# Finding a crystal with a chosen Debye temperature among crystals of two elements

To find which of 11 crystals of two elements has a Debye temperature of 989.99 K within 8.00 K, I calculated the Debye temperature for one candidate at a time with MEAM in LAMMPS.

The mean atomic mass of each candidate, known in advance, is listed here.

```
candidate   structure  mean atomic mass (u)
MnCo        CsCl type                    57
CoCu2          I4/mmm                    62
Al3Co           P-6m2                    35
FeCo8          I4/mmm                    59
AlN         NiAs type                    20
CuPd3      Cu3Au type                    96
CoNi7           Fm-3m                    59
Co7Pt           Fm-3m                    76
Ni2Pd          I4/mmm                    75
NiPd3      Cu3Au type                    94
Cu5Pt            C2/m                    85
```

Looking at earlier results for crystals of two elements, the ones with a higher mean atomic mass mostly show a lower Debye temperature, so the mean atomic mass serves as a guide in the choice.

1. For CuPd3, the first one tried, the Debye temperature is 292.97 K.
2. That is too low, so the next candidate should have a lower mean atomic mass: AlN, with 20 u. It gives 985.83 K.

So this crystal is the one, found after two runs.